We want to find the pressure at which Al3In2P4N (R3m) attains a volume per atom of 18.980 Å³, to within 0.060 Å³. This is done with a series of calculations using PBEsol in VASP. In answering it, we can draw only on calculations at 0, 2, 4 and 6 GPa, the settings at which runs are possible.

A first calculation at 4 GPa returns 19.317 Å³.

The result up to this point is too high. It is known that pressure lowers the volume per atom, so the setting has to be shifted accordingly, and with 6 GPa the calculation gives 18.945 Å³.

This lies within the tolerance of the target, so the search ends here.